**Finding the strain along [100] under uniaxial stress at which CsSnIBrCl (P4/mmm) reaches a given uniaxial stress**

Using r2SCAN in VASP, we search for the strain along [100] under uniaxial stress at which the uniaxial stress of CsSnIBrCl (P4/mmm) lies within 0.10 GPa of -0.63 GPa. Runs are available only at -2.4, -1.2, +1.2 and +2.4 %, and no intermediate settings may be used.

A first calculation at +2.4 % yields 0.96 GPa.

So far the value is too high. Since more stretching needs more tensile stress, the next setting should lie on the side that corrects this, and we therefore try -1.2 %, which gives -0.58 GPa. This is within the tolerance of the target, so the search ends here.